Setting the in-plane stress of ZnCoSiO4 (Imma) by means of the biaxial strain in the (100) plane

This section determines the biaxial strain in the (100) plane at which ZnCoSiO4 (Imma) has an in-plane stress of -5.8 GPa, to within 0.7 GPa, using PET-OMat-S calculations in UPET. Only a fixed set of settings could be run, namely -2, -1, +1 and +2 %.

The starting point was +1 %, where the value came out as 3.3 GPa. The last result was too high, and because more stretching needs more tensile stress, the following run used -2 %. It returned -7.1 GPa. The results at -2 % and +1 % enclose the target. A run at -1 %, between them, gave -3.6 GPa. The search ended without a match. The target of -5.8 GPa falls between the results for the neighbouring settings -2 % and -1 %, but both lie outside the tolerance. I report -2 % as the closest, at -7.1 GPa, and linear interpolation places the target near -1.6 %.